### Selection of a crystal of prescribed density from crystals of space group P3m1

Sequential r2SCAN calculations in VASP 6.6.1 are used to identify, among 10 crystals of space group P3m1, a crystal with a density of 5.249 g/cm³ within 0.200 g/cm³.

For guidance, the already known mean atomic mass of the candidates is tabulated below.

| candidate | mean atomic mass (u) |
|---|---|
| Zn3HgTe4 | 113 |
| B4Sb2AsP | 49 |
| Y3Sc2AlN6 | 39 |
| Zr2Ge3Pb4C3 | 105 |
| Cd2HgTe2S | 119 |
| CuAgAuSn | 122 |
| Hf2TiCN2 | 74 |
| TaNbCr2C2 | 67 |
| Zn2HgTeS2 | 87 |
| InBAsN | 54 |

For crystals of space group P3m1, a higher density is mostly found together with a higher mean atomic mass, according to earlier results. Candidates are chosen accordingly.

1. The first candidate, Hf2TiCN2, gives a density of 11.002 g/cm³.
2. This is above the target, so the next candidate has a lower mean atomic mass: B4Sb2AsP, with a mean atomic mass of 49 u. It gives 5.299 g/cm³.

As this result lies within tolerance of the target value, this crystal is the one sought.